Search for a target maximum zone-centre phonon frequency without LO shift among crystals of three elements

Using PBE+D3(BJ) in VASP 6.6.1, I went through 10 crystals of three elements one at a time to find one with a maximum zone-centre phonon frequency without LO shift of 472 cm⁻¹, allowing 8 cm⁻¹.

Values of bulk modulus for all candidates were available from earlier calculations, as follows:

```
candidate  structure  bulk modulus (GPa)
Mo4TeSe7          Pm                54.2
GaAlSb2        P-4m2                52.9
Zn2NCl           R3m                48.8
Sc2Zn2S5       P-3m1                56.1
Ca2BrCl3        P3m1                17.0
Mg2Br3Cl        P2/m                19.6
WMoTe4            Cm                48.2
WMo3S8          Pmm2                63.5
CaCdI4          C2/m                15.6
GaInSe2          R3m                28.9
```

Among crystals of three elements, earlier results showed bulk modulus and maximum zone-centre phonon frequency without LO shift mostly rising together: a higher bulk modulus usually meant a higher maximum zone-centre phonon frequency without LO shift. This guided the choice.

1. First I calculated WMoTe4. Its maximum zone-centre phonon frequency without LO shift was 278 cm⁻¹.
2. That was too low, so I took a crystal with a higher bulk modulus next: WMo3S8, with a bulk modulus of 63.5 GPa. It gave 467 cm⁻¹.

Since that was close enough to 472 cm⁻¹, this crystal was the one sought.